Determination of the pressure at which SiO2 (rutile) attains a given elastic constant C44

Calculations with PBEsol in Quantum ESPRESSO are used to determine the pressure at which the elastic constant C44 of SiO2 (rutile) equals 255.03 GPa, within 0.80 GPa. It is assumed that runs are possible at 0, 2, 4 and 8 GPa and at no other settings.

The first run, at 0 GPa, gives 239.44 GPa. A result that is too low was obtained at the extreme setting used first. Hence only the settings on the remaining side need be considered. With 4 GPa, the value 247.54 GPa is found. From a linear estimate based on the last two results, the target should be reached near 7.7 GPa. The run is therefore made at 8 GPa, the closest setting available, and 255.45 GPa is obtained. This is within the tolerance, and the search is ended.